### Crystals that contain lithium: crystal with a given formation energy

Target: a formation energy of −0.78 eV/atom within 0.08 eV/atom. Candidates: 12 crystals that contain lithium. Calculations: MACE-MPA-0, MACE 0.3.16, one at a time.

For each candidate, the volume per atom is already available from earlier calculations:

| candidate | volume per atom (Å³) |
|---|---|
| Li4Mg3Hg (Im-3m) | 19.3 |
| Li8SeS3 (Pm-3m) | 16.3 |
| LiCuSn2 (P-3m1) | 21.3 |
| LiGa2Ag (P2/m) | 16.5 |
| Li2YScS4 (C2/m) | 19.3 |
| LiHf2BiO6 (P4/mmm) | 13.8 |
| LiAg2Sn (Pm-3m) | 18.6 |
| LiSc2Pt (Heusler) | 18.2 |
| NaLi2CuO2 (I4mm) | 12.1 |
| LiGaO2 (Fd-3m) | 9.0 |
| CsLiTe2 (P6_3/mmc) | 42.4 |
| CsLi2Sb (Heusler) | 27.7 |

The choice is guided by earlier results for crystals that contain lithium, in which those with a larger volume per atom mostly also have a higher formation energy.

Run 1, LiHf2BiO6: −2.69 eV/atom. Too low. Next candidate, larger in volume per atom: CsLiTe2 (42.4 Å³), with −0.72 eV/atom. The result matches the target −0.78 eV/atom, so this is the crystal looked for. The search stops after two runs.